Using rev-vdW-DF2 in VASP, we calculate the effective hole mass of 13 sheets that contain tin one at a time until one lies within 0.06 mₑ of 0.44 mₑ.

Known values of the minimum direct gap from earlier calculations are given for all candidates in the table below.

```
candidate            form  minimum direct gap (eV)
ZnSnTe2      single layer                     1.12
Ge6Sn2Se5S3  single layer                     1.17
Ge2Sn2Se3S       2 layers                     0.91
Hf2SnS6      single layer                     1.60
Sn4SeS3      single layer                     1.12
ZnSnSeS          3 layers                     1.17
SnPS3            2 layers                     1.73
Sn2SeS           3 layers                     0.98
SnSe2        single layer                     1.04
MgSnP2S6     single layer                     2.40
MgSnO2       single layer                     2.24
ZrSnF6           2 layers                     4.13
GeSnSb4Te8   single layer                     0.78
```

Earlier results for sheets that contain tin show that those with a larger minimum direct gap mostly have a larger effective hole mass. This guides the choice of the next candidate.

We start with MgSnP2S6 and obtain an effective hole mass of 0.82 mₑ. Since the value is above the target, the next choice is SnPS3, whose minimum direct gap is smaller at 1.73 eV. The result is 0.52 mₑ. A straight line through the last two results puts the target at a minimum direct gap of about 1.55 eV. Of those left, Hf2SnS6 comes nearest (1.60 eV), and it gives 0.41 mₑ. This crystal meets the target of 0.44 mₑ, and the search stops here.